Finding the right strain along [010] under uniaxial stress for a chosen mean nearest-neighbour distance in Mg4ZnPd (C2/m)

We want the strain along [010] under uniaxial stress at which Mg4ZnPd (C2/m) has a mean nearest-neighbour distance of 2.7724 Å, to within 0.0005 Å, and we find it with PBE calculations in VASP 6.6.1. Runs are possible at -1, -0.5, 0, +0.5 and +1 %, and at no other settings.

The search opens at 0 %, with a result of 2.7700 Å. With the current value too low, we can use a simple physical fact. Stretching a crystal usually moves its atoms apart. Following this, the search moves to +1 % and obtains 2.7749 Å. The last two runs, joined by a straight line, reach the target at roughly +0.49 %. So the next run is at +0.5 %, the nearest setting available, giving 2.7723 Å. This meets the target of 2.7724 Å within the tolerance, so no further runs are needed. In all, the search took three runs.